Of 13 crystals of space group I-4m2 that contain phosphorus, one is sought whose mean nearest-neighbour distance comes to 2.6706 Å, within 0.0400 Å. Each candidate is calculated in turn with PET-OMat-S in UPET.

Known values of the mean atomic mass for all candidates:

```
candidate   mean atomic mass (u)
Sc2AsPO8                      27
In3SbP2                       88
Ga2TlP3                       73
AlB2Sb2P                      54
Ga5SbAs2P2                    68
Ga3Sb2P                       81
Ga2InP3                       58
Al2TlP3                       59
AlGa2PN2                      38
In2TlP3                       88
CaMnFeP2                      43
BaLiGaP2                      55
Y2VPO8                        32
```

The search is guided by a trend seen in earlier results for crystals of space group I-4m2 that contain phosphorus: where the mean atomic mass is higher, the mean nearest-neighbour distance is mostly larger as well.

1. Starting with AlB2Sb2P, the result is 2.2492 Å.
2. This is too low, so the next candidate has a higher mean atomic mass: Ga3Sb2P, at 81 u. It gives 2.5629 Å.
3. Too low, so the search moves to a higher mean atomic mass. The choice is In3SbP2, with 88 u, which gives 2.6481 Å.

This crystal meets the target of 2.6706 Å within the tolerance and is the one that was looked for.